At what biaxial strain in the (001) plane does the volume per atom of MnCo7 (P4/mmm) come to 11.275 Å³, within 0.008 Å³? Calculations with MEAM in LAMMPS answer this. The available settings are limited to 0, +1, +2 and +3 %.

Starting at +2 %, the result is 11.211 Å³.

Our current value is too low, and stretching a crystal usually gives it more volume. The search therefore moves to +3 %, which gives 11.274 Å³.

That is within the tolerance, so the search ends here.